### Tuning the mean nearest-neighbour distance of Zr3TiSi4 (Pm) by strain along [010] under uniaxial stress

Calculations with PET-OMAD-S, run in UPET, were set up to find the strain along [010] under uniaxial stress at which the mean nearest-neighbour distance of Zr3TiSi4 (Pm) reached 2.5511 Å, give or take 0.0010 Å. Only a fixed set of settings was available for the simulations: -3, -2, -1 and 0 %.

A first calculation at −2 % yielded 2.5431 Å. With the current value too low, the search drew on a basic fact: stretching a crystal usually moves its atoms apart. Following it, the next run was made at −1 % and gave 2.5513 Å. This matched 2.5511 Å closely enough, and the search was complete.